Finding the biaxial strain in the (010) plane that gives Ni3PtSi3Ge (Pm) the wanted volume per atom

This search concerns Ni3PtSi3Ge (Pm). We want the biaxial strain in the (010) plane at which its volume per atom is 13.266 Å³, within 0.010 Å³. All runs use PET-OMat-S in UPET 0.3.1. You can run the calculation at -1.2, 0, +1.2 and +2.4 %, but at no other setting.

We start at 0 %. The result is 13.344 Å³. So far the result is too high. We use a known fact here: stretching a crystal usually gives it more volume. This points to −1.2 %, which gives 13.270 Å³. This lies within the tolerance. The search took two runs.